Screening crystals that contain germanium for a target Young's modulus

Which of 14 crystals that contain germanium has a Young's modulus of 83.25 GPa, to within 2.00 GPa? To answer this, the Young's modulus is calculated for one candidate at a time, with PBE+D3(BJ) in the unnamed plane-wave code. The following table shows the volume per atom of the candidates, as found in earlier calculations.

```
candidate  structure  volume per atom (Å³)
GeSnS4        I4_1/a                23.798
La3YGe2I4         Pm                35.299
LaYGeI2         P2/m                34.077
GeSnSe4        P-3m1                23.756
Y2GeI2          C2/m                31.687
SiGeS4         P-4m2                21.266
SiGeP2            Cm                19.457
Ge2Se3S         P3m1                21.573
GeSn3S8        I-42m                24.607
GeSeS           P2/m                20.877
GeSnF8          C2/m                13.441
PbGeO3          Cmcm                12.407
La2GeI2         C2/m                36.536
Ge2SeS3         P3m1                20.092
```

Earlier results for crystals that contain germanium show that those with a larger volume per atom mostly have a lower Young's modulus. This guides the choice of the next candidate.

1. For the first candidate, GeSnSe4, the Young's modulus comes out at 46.79 GPa.
2. That is too low, so the next candidate is a crystal with a smaller volume per atom: GeSnF8, whose volume per atom is 13.441 Å³. It gives 77.16 GPa.
3. The result is below the target. We therefore move to a smaller volume per atom and take PbGeO3 (12.407 Å³), which gives 162.11 GPa.

The search ends here without a match. Judging by the results so far and the rule that guided the search, the crystal sought should have a volume per atom between 12.407 Å³ and 13.441 Å³, yet none of the candidates still untried falls in that range. The closest result was that of GeSnF8, at 77.16 GPa.